Finding the strain along [0001] under uniaxial stress that gives Co3Ge2Se2 (R-3m) the wanted transverse strain

We want to find the strain along [0001] under uniaxial stress that brings the transverse strain of Co3Ge2Se2 (R-3m) to 0.72 %, within 0.07 %. The transverse strain is calculated with PBEsol, using VASP 6.6.1. Calculations can be run only at the following settings: -2.4, -1.2, +1.2 and +2.4 %.

A first run at +1.2 % gives -0.32 %.
The value so far is too low. Since a crystal that is stretched in one direction usually shrinks across it, the next run moves to -2.4 %, which gives 0.70 %.
The value falls within the tolerance of the target, which completes the search in two runs.